We look for a band gap of 1.192 eV, within 0.200 eV, among 11 crystals of space group Amm2. Each candidate is calculated in turn with SCAN in VASP 6.6.1. Here are the formation energies of all candidates, taken from earlier calculations.

```
candidate   formation energy (eV/atom)
KLaHf2O6                       −3.6645
KLaZr2O6                       −3.5813
ScHf5FeSb2                     −0.4502
TaAlRu                         −0.4164
NbAlRu                         −0.4458
In4Sb3As                       −0.1963
KScZr2O6                       −3.3900
TiWSi4                         −0.1450
Al4SbAs3                       −0.4681
MgCd3O4                        −1.5769
KLaTi2O6                       −3.4497
```

The choice is guided by a trend seen earlier for crystals of space group Amm2. Those with a higher formation energy mostly show a smaller band gap.

For KScZr2O6, the first candidate, the result is 3.910 eV. The result is too high. We move to a crystal with a higher formation energy, Al4SbAs3 (−0.4681 eV/atom), which gives 1.068 eV. The result is within the tolerance. This is the crystal we were searching for.